Calculations with MACE-MPA-0, performed in MACE, were used to establish at which strain along [010] under uniaxial stress the mean nearest-neighbour distance of Al2Ga2PN3 (Cm) came to 1.9939 Å within a tolerance of 0.0007 Å. Only the settings 0, +1.2, +2.4 and +3.6 % were accessible to the calculations.

The initial setting was 0 %, for which 1.9887 Å was obtained.

The current value was too low, and because stretching a crystal usually moves its atoms apart, the search turned to the side this implied. At +1.2 % the result was 1.9940 Å.

This met the target of 1.9939 Å within the tolerance, and no further runs were made.

Exactly 1.9939 Å would be reached, by interpolation between the runs, at about +1.18 %.